The question is which of 10 crystals that contain antimony has a minimum direct gap of 0.90 eV, within 0.10 eV. The minimum direct gap is calculated with revTPSS in VASP 6.6.1, one candidate after the other. Structure relaxation was done with PBEsol prior to the calculations listed here.

Candidates and their known mean atomic mass:

| candidate | structure | mean atomic mass (u) |
|---|---|---|
| Li2NbSbO6 | R3 | 32.5 |
| Al3In2Sb5 | R3m | 91.9 |
| AlGa2SbP2 | I-4m2 | 58.4 |
| FeSbS | P2_1/c | 69.9 |
| AlSb | Pa-3 | 74.4 |
| YNiSb | half-Heusler | 89.8 |
| In4SbP3 | I-42m | 84.2 |
| LaMg2SbO6 | R-3 | 40.5 |
| AlIn3Sb4 | Pmm2 | 107.3 |
| ScPb2SbO6 | Fm-3m | 67.7 |

In earlier results for crystals that contain antimony, the mean atomic mass and the minimum direct gap mostly move in opposite directions. A higher mean atomic mass points to a smaller minimum direct gap. This guides the search.

1. First we calculate AlIn3Sb4. The minimum direct gap is 0.38 eV.
2. Too low. We pick a candidate with a lower mean atomic mass, YNiSb (89.8 u). The result is 1.26 eV.
3. A straight line through the last two results puts the target at a mean atomic mass of about 97.0 u. Among those left, Al3In2Sb5 comes nearest (91.9 u). It gives 0.83 eV.

This crystal is the match. The search took three runs.